### Finding the pressure at which Si5Ge (Pmma) reaches a target volume per atom

We search for the pressure at which the volume per atom of Si5Ge (Pmma) equals 21.020 Å³ within 0.050 Å³, using PBE in GPAW. Runs can only be done at 0, 1.5, 3 and 4.5 GPa. Nothing in between is available.

Starting at 4.5 GPa, the calculation returns 20.032 Å³. We know that pressure lowers the volume per atom. With the value so far too low, the next setting to try is 1.5 GPa. It gives 20.661 Å³. Joining the last two results by a straight line gives about −0.2 GPa for the target. At 0 GPa, the nearest setting, the result is 21.018 Å³. That is close enough to the target of 21.020 Å³, so the search stops here after three runs.